**Finding a crystal with the right shear modulus among crystals that contain scandium**

Using PET-OMat-S in UPET 0.3.1, we calculate the shear modulus of one candidate at a time, looking among 11 crystals that contain scandium for one that gives 106.3 GPa within 3.0 GPa.

The table below lists the volume per atom of each candidate, taken from earlier calculations.

| candidate | structure | volume per atom (Å³) |
|---|---|---|
| ScZr2V | Pmm2 | 21.224 |
| ScNi2RuO6 | R3 | 10.876 |
| ScGaInN3 | C2/c | 11.539 |
| Sc4GaPt3 | R-3m | 18.327 |
| ScAuGe | half-Heusler | 20.742 |
| ScTe | rock salt | 25.629 |
| ScIr3 | Cu3Au type | 15.357 |
| Y3ScPt4Bi4 | P-43m | 25.017 |
| Y2Sc3In3N8 | Pmm2 | 12.919 |
| Sc2BiP | P6_3/mmc | 22.548 |
| ScAlP2 | R3m | 23.455 |

When we look at earlier results for crystals that contain scandium, a larger volume per atom tends to go with a lower shear modulus. That gives us a sensible way to choose. We start with Y3ScPt4Bi4. The calculation gives 41.8 GPa. To bring the value up toward the target, we try ScIr3, with a smaller volume per atom of 15.357 Å³. The result is 106.0 GPa. This crystal matches the target closely enough, and the search is complete.